At which pressure does the Drude plasma energy of Pd (fcc) reach 7.428 eV, within 0.040 eV? To answer this, calculations with PBE in GPAW 26.7.0 are run at several settings. In answering it, we can draw only on calculations at 0, 5, 10 and 20 GPa, the settings at which runs are possible.

A first calculation at 0 GPa returns 7.040 eV.

With the first setting at the end of the range giving a value that is too low, there is only one direction left in which to look. The search therefore continues with 10 GPa, which yields 7.422 eV.

This meets the target of 7.428 eV within the tolerance, and so the search is finished.